## The share of N replaced by O that gives YSc2InN4 (P2/m) a chosen lattice parameter a

The target is a lattice parameter a of 5.6645 Å for YSc2InN4 (P2/m), within 0.0020 Å. The setting to vary is share of N replaced by O. Each run uses r2SCAN in VASP. The settings at which a calculation may be performed are restricted to 0, 6.25, 12.5 and 25 %.

The first result is 5.6813 Å. It comes from the run at 12.5 %. The value is above the target. The direction is not yet known. A second run at 6.25 % gives 5.6723 Å.

The last two runs give a straight line. That line hits the target at roughly 0.8 %. So the next run is at 0 %. It yields 5.6647 Å. This meets the target. The setting is 0 %, and the value is 5.6647 Å.